My target is a mean nearest-neighbour distance of 3.225 Å for TlBr (rock salt), with a tolerance of 0.006 Å. I vary the share of Br replaced by Cl and calculate each setting with PBEsol in GPAW 26.7.0. I have set up calculations at 0, 25, 50, 75 and 100 % only. Settings between these values are not possible.

I started at 0 %, which gives 3.277 Å. Since the first value, taken at one end of the available settings, was too high, the remaining candidates all lie on a single side. Next comes 50 %, and it gives 3.223 Å. This result lies within the tolerance, and I ended the search at this point.